Which of 12 crystals of four elements has a minimum direct gap of 1.487 eV, within 0.100 eV, is determined by calculating the minimum direct gap for one candidate at a time with rSCAN in VASP 6.6.1. The geometries used here were obtained from an earlier relaxation with PBEsol.

Each candidate is listed below with its known mean atomic mass.

```
candidate	structure	mean atomic mass (u)
BaZr2SnO6	Pmm2	53.45
Be2Cd4Se3S3	P3m1	66.73
AlIn2SbAs2	Imm2	88.04
CaTaBiO6	F-43m	58.44
Al2In2Sb3P	Pmm2	84.98
HfSnPb3O7	I4mm	85.90
HfTiPb2O6	Amm2	73.68
YSc2Ga2N5	R3m	38.83
BaSrTi2O6	Fm-3m	41.67
Sc2AlInO6	P-6m2	32.77
ZnHgSeS	P3m1	94.25
ZrTiSn2O6	P4/mmm	47.25
```

Earlier results for crystals of four elements show that those with a higher mean atomic mass mostly have a smaller minimum direct gap. For crystals of four elements, this is used to guide the choice.

Calculation of the first candidate, AlIn2SbAs2, yields 0.408 eV. With the result too low, CaTaBiO6 is calculated next, as its mean atomic mass of 58.44 u is lower. The value obtained is 1.471 eV. The crystal sought is thereby found, and no further candidates are examined.